At which biaxial strain in its plane does the band gap of MoS2 (single layer) reach 2.092 eV? A deviation of 0.070 eV is allowed. The runs use GLLB-SC in GPAW. A separate method was used for the structures. They were relaxed with PBE first. The settings at which a calculation may be performed are restricted to 0, +1.2, +2.4 and +3.6 %.

A first calculation at 0 % gives 2.279 eV. The first value was too high. It came from a setting at the end of the range. Every other setting lies on the same side. We try +1.2 % and get 1.922 eV. No setting meets the target of 2.092 eV. The target lies between the results for 0 % and +1.2 %. These two settings are neighbours. Neither result is within the tolerance. The closest is +1.2 %, at 1.922 eV. A straight line between the two results reaches 2.092 eV at about +0.6 %.